The task is to find, among 9 crystals of space group R32, one with a formation energy of -0.54 eV/atom, to within 0.10 eV/atom. Each candidate is calculated separately with PBE in Quantum ESPRESSO 7.5. For all candidates the mean atomic mass is known beforehand. The table below gives it.

| candidate | mean atomic mass (u) |
|---|---|
| ScCrO3 | 28.99 |
| Au5Bi | 198.97 |
| RbLiTa2O6 | 55.03 |
| Zr3Mo3Bi2 | 122.44 |
| AlInO3 | 37.96 |
| LiMgOs2O6 | 50.77 |
| AlIn2BO6 | 36.34 |
| Zr3O | 72.42 |
| Li5Bi | 40.61 |

For crystals of space group R32, previous results suggest a simple guide: where the mean atomic mass is higher, the formation energy is mostly higher as well. The candidates are picked with this in mind.

1. We begin with AlIn2BO6. Its formation energy comes out as -1.98 eV/atom.
2. Because this is too low, we try Zr3Mo3Bi2, which has a higher mean atomic mass (122.44 u), and obtain 0.06 eV/atom.
3. The value is too high. A lower mean atomic mass should help, so Zr3O (72.42 u) is next. Its result is -1.40 eV/atom.

No crystal was found. Taken together, the computed values and the search rule indicate that the wanted mean atomic mass lies between 72.42 u and 122.44 u. None of the candidates not yet computed falls there. Of the crystals computed, Zr3Mo3Bi2 came closest, with 0.06 eV/atom.